The aim here is to find the biaxial strain in the (0001) plane that gives Al3GaO6 (R3) a volume per atom of 9.215 Å³ within 0.030 Å³. All calculations were done with SevenNet-l3i5 in SevenNet 0.13.0. Only -2.4, -1.2, 0, +1.2 and +2.4 % can be used as settings.

At −1.2 %, the first calculation yields 8.905 Å³. The value so far is too low. Since stretching a crystal usually gives it more volume, I moved to +1.2 %, which gave 9.223 Å³. This falls within the tolerance, which ends the search after two runs.